Which of 11 crystals of space group P6/mmm has an elastic constant C13 of 52 GPa, within 4 GPa? The elastic constant C13 is determined for one candidate at a time with MACE using MACE-MPA-0.

For each of the candidates, the volume per atom has already been calculated in earlier work, and these values are collected in the table below.

| candidate | volume per atom (Å³) |
|---|---|
| KNi2Hg9 | 25.2 |
| YGa5 | 20.1 |
| NbRh6Ge6 | 15.6 |
| GaIr3Ge2 | 17.1 |
| MnB2 | 7.1 |
| HfCo3P2 | 11.8 |
| ScCo5 | 13.0 |
| NbIr6Ge6 | 15.8 |
| NbCo6Ge6 | 13.1 |
| TiCu2 | 13.6 |
| In2Ni3Sb | 17.5 |

Among crystals of space group P6/mmm, earlier results indicate that a larger volume per atom mostly goes together with a lower elastic constant C13, which served as a guide in selecting the next candidate. The first candidate is MnB2, whose elastic constant C13 comes out as 148 GPa. Too high a result leads next to GaIr3Ge2, whose volume per atom of 17.1 Å³ is larger, and the calculation gives 109 GPa. The value lies above the target, which points to a candidate whose volume per atom is larger. For KNi2Hg9, with 25.2 Å³, the result is 18 GPa. A straight line through the last two points indicates a volume per atom of about 22.2 Å³, and YGa5, whose volume per atom of 20.1 Å³ is the nearest among the rest, returns 39 GPa. A straight line through the last two results puts the target at a volume per atom of about 16.9 Å³. Of the remaining candidates, In2Ni3Sb comes nearest with 17.5 Å³, and it gives 61 GPa. After five runs, the search ends without a match. Both the accumulated results and the selection rule point to a volume per atom between 17.5 Å³ and 20.1 Å³ for the sought crystal, but no remaining candidate lies in this range, and the nearest result, 61 GPa, belongs to In2Ni3Sb.